The question is which of 13 crystals that contain aluminium has a minimum direct gap of 0.405 eV, within 0.090 eV. The minimum direct gap is calculated for one candidate at a time, with PBE in VASP.

We already have the volume per atom of each candidate from earlier calculations. The values are as follows.

```
candidate     structure  volume per atom (Å³)
Al2InAs3           P3m1                  25.4
Al2Ga2InAs5          Cm                  24.7
Al5In2Sb2As5        R3m                  27.0
NaLaAl2As2           Pm                  24.8
Al2GaIn3N6         P3m1                  13.5
Al4Ga4P7N            Cm                  19.5
Al2GaInN4           R3m                  12.2
LuSc3AlN5           R3m                  11.3
Sc2AlIn3N6         Fmmm                  11.9
Al2GaB3P3N3        P31m                  11.8
YAl3O6               Pm                  11.2
Al3Ga2N5           R-3m                   9.0
AlInO3             Imma                  10.3
```

Among crystals that contain aluminium, a larger volume per atom mostly goes with a smaller minimum direct gap. Earlier results show this. We use it to choose the next candidate. First, AlInO3 is calculated. Its minimum direct gap is 1.756 eV. The value lies above the target. So the next candidate should have a larger volume per atom. We take Al4Ga4P7N, whose volume per atom is 19.5 Å³. The result is 0.282 eV. The value is too low. We therefore choose a crystal with a smaller volume per atom. That crystal is Al2GaIn3N6, with 13.5 Å³. It gives 0.354 eV. The value for Al2GaIn3N6 is 0.354 eV. This meets the target of 0.405 eV.